The search covers 12 crystals that contain cadmium, with the aim of finding a density of 4.8 g/cm³ (tolerance 0.1 g/cm³). Candidates were calculated one after another with PBEsol in Quantum ESPRESSO. Each candidate is listed below with its mean atomic mass, which was available before the search.

```
candidate          mean atomic mass (u)
MgZn3Cd3Se7 (R3m)                  79.3
CdCo2SnO6 (R3)                     44.5
Zn3Cd3SeS5 (P3m1)                  64.4
MgCdAg2 (P4/mmm)                   88.1
CdHgTeS (P3m1)                    118.2
MgZn2CdS4 (Pm)                     49.5
ZnCd4Te3Se2 (R3m)                 105.6
CaCdPb (P-62m)                    119.9
Cd4P6ICl (C2)                      66.5
CdPbTeSe (Amm2)                   131.5
ZrCdO3 (R32)                       50.3
CdHg2Te3 (C2)                     149.4
```

Earlier results for crystals that contain cadmium show that those with a higher mean atomic mass mostly have a higher density. This trend guided the choice of candidates. First, CdHg2Te3 was calculated. The result is 8.3 g/cm³. Too high. Moving to a lower mean atomic mass, the next candidate is Zn3Cd3SeS5 (64.4 u), which yields 4.8 g/cm³. With this result within the tolerance, the search is complete. It required two runs.